For 13 crystals that contain yttrium, the volume per atom is calculated successively with WC in GPAW until one is found with a value of 20.1 Å³, within 0.5 Å³. Each candidate's mean atomic mass has been determined previously and is shown below.

| candidate | structure | mean atomic mass (u) |
|---|---|---|
| LaYN2 | P4/mmm | 64 |
| YSe | rock salt | 84 |
| YAlGa2N4 | P-42m | 39 |
| YNiBi | half-Heusler | 119 |
| YScGaN3 | P3m1 | 41 |
| YNi2Ge2 | I4/mmm | 70 |
| YGa2N3 | Immm | 45 |
| Y2Hf2O7 | Fd-3m | 59 |
| Cs2NaYCl6 | Fm-3m | 59 |
| Y6AlPbC2 | P4/mmm | 79 |
| YN | rock salt | 51 |
| YGa2N3 | P-3m1 | 45 |
| YCu | CsCl type | 76 |

For crystals that contain yttrium, the mean atomic mass and the volume per atom have been found to rise together in most cases, which informs the selection of the next candidate.

The initial candidate, YScGaN3, gives a value of 11.6 Å³. As the result is too low, YNi2Ge2 is chosen next, its mean atomic mass of 70 u being higher. It produces 15.7 Å³. This result is too low, so a crystal with a higher mean atomic mass is taken next: YSe, whose mean atomic mass is 84 u. It gives 23.1 Å³. According to a straight line through the two most recent results, the target corresponds to a mean atomic mass of about 78 u. The candidate closest to this value is Y6AlPbC2, with 79 u, and it produces 22.7 Å³. As the result is too high, YCu is chosen next, its mean atomic mass of 76 u being lower. It produces 20.1 Å³. This crystal is therefore the one sought, and the search concludes.